Our target is a volume per atom of 24.577 Å³ for Ga4TeSeS2 (P3m1), within 0.050 Å³, and the setting to vary is the biaxial strain in the (0001) plane. Each run is a PET-MAD-S 1.6+D3(BJ) calculation in UPET. Only certain settings are open to the calculations here, namely -0.8, 0, +0.8 and +1.6 %.

At +0.8 %, the starting point, the result is 24.429 Å³. Because stretching a crystal usually gives it more volume, a value that is too low points towards +1.6 %. Running that setting yields 24.703 Å³. Neither +0.8 % nor +1.6 % will do, although the target of 24.577 Å³ sits between their results. These are neighbouring settings, so nothing in between is available. The best that can be offered is +1.6 %, at 24.703 Å³, while a linear estimate places the ideal setting near +1.23 %.